I want to find the share of F replaced by H at which the lattice parameter a of SrF2 (fluorite) reaches 5.837 Å, within 0.001 Å, using PBE+D3(BJ) calculations in CP2K. I can only run the calculations at 0, 37.5, 50, 87.5 and 100 %.

I started at 87.5 % and got 5.818 Å. Too low. With a single point I cannot tell the direction, so I tried 37.5 % as well and got 5.827 Å.

Right direction, not far enough. Next is 0 %, further on, which gives 5.836 Å. Close enough to 5.837 Å. Search done.